The workflow varies the biaxial strain in the (0001) plane for GaInP2 (R3m). It stops when the calculated minimum direct gap is within 0.010 eV of 0.516 eV. All runs use PBEsol in VASP 6.6.1. The available settings are limited to -1.5, 0, +1.5 and +3 %.

The starting setting is −1.5 %. The calculated value there is 0.729 eV. The first run used the setting at one end of the range, and its value is too high. Only settings on one side of it remain. The next run uses 0 %. It gives 0.659 eV. A straight line through the last two runs reaches the target at about +3.1 %. The nearest available setting is +3 %. The run at +3 % gives 0.522 eV. The result matches the target of 0.516 eV within the tolerance. No further runs are needed.